The task is to identify, among 10 crystals that contain chlorine, a crystal whose minimum direct gap equals 4.294 eV within 0.200 eV. Calculations are performed with PBEsol in GPAW 26.7.0 with local orbitals for one candidate at a time.

The following table lists the mean atomic mass of each candidate, which is already known.

| candidate | structure | mean atomic mass (u) |
|---|---|---|
| Cu5PS4Cl2 | Amm2 | 46 |
| LiCl | rock salt | 21 |
| CaLi6Cl8 | Fm-3m | 24 |
| Li6CdCl8 | Fm-3m | 29 |
| PbCl2 | Pnma | 93 |
| BaCl2 | P-62m | 69 |
| Tl2Ge2Br3Cl3 | P-4m2 | 90 |
| CsInCl4 | P4_2/nmc | 65 |
| AgCl | wurtzite | 72 |
| Li5PS4Cl2 | Amm2 | 22 |

Earlier results for crystals that contain chlorine show that those with a higher mean atomic mass mostly have a smaller minimum direct gap, and this guides the choice of the next candidate. We begin with CaLi6Cl8, and the calculation gives 5.896 eV. This is too high, so the next candidate should have a higher mean atomic mass. We choose Li6CdCl8, whose mean atomic mass is 29 u, and obtain 4.279 eV. That agrees with the target of 4.294 eV closely enough, so this is the crystal in question, and the search stops.